Which of 12 crystals of space group P3m1 that contain arsenic has an elastic constant C44 of 23.03 GPa, within 0.90 GPa? To answer this, PET-MAD-S 1.6 calculations in UPET were run for one candidate at a time. Earlier calculations had already given the mean nearest-neighbour distance for every candidate. These values are shown in the table.

```
candidate    mean nearest-neighbour distance (Å)
Ga3As2P                                   2.4063
Al3As2P                                   2.4146
Ga2InAs3                                  2.4815
GaIn3Sb2As2                               2.6218
ScAlIn4As5N                               2.4460
Al4SbAs2P                                 2.4613
BaSrCdAs2                                 3.0120
Al4SbAs3                                  2.4896
In3As2P                                   2.5978
PdPtSbAs                                  2.6738
Ga2AsP                                    2.3879
Ga5In3As4N4                               2.2043
```

The choice of candidates followed a trend seen in earlier results for crystals of space group P3m1 that contain arsenic: where the mean nearest-neighbour distance was larger, the elastic constant C44 was mostly lower.

The search began with Ga3As2P, which gave 37.94 GPa.

Since the value exceeded the target, GaIn3Sb2As2 was chosen for its larger mean nearest-neighbour distance of 2.6218 Å. Its result was 20.90 GPa.

From the last two points, a straight line gave about 2.5949 Å for the mean nearest-neighbour distance at the target. In3As2P, with 2.5978 Å, was nearest among those left and gave 22.32 GPa.

The match was found here, after three runs.